### The strain along [001] under uniaxial stress required for a chosen mean nearest-neighbour distance in Al2CoRu (P4/mmm)

In this exercise, the strain along [001] under uniaxial stress is varied until the mean nearest-neighbour distance of Al2CoRu (P4/mmm) equals 2.5340 Å within 0.0007 Å. The values are calculated with PBE using VASP. The search is restricted to the settings at which runs can be performed, namely -3, -1.5, 0, +1.5 and +3 %.

Starting at 0 %, we obtain 2.5304 Å. As the value found so far is too low and stretching a crystal usually moves its atoms apart, the search continues with +1.5 %. The result at this setting is 2.5341 Å. This meets the target: at +1.5 % the value is 2.5341 Å, which agrees with 2.5340 Å within the tolerance. In all, two runs were needed. Interpolated between the runs, the setting for exactly 2.5340 Å is about +1.46 %.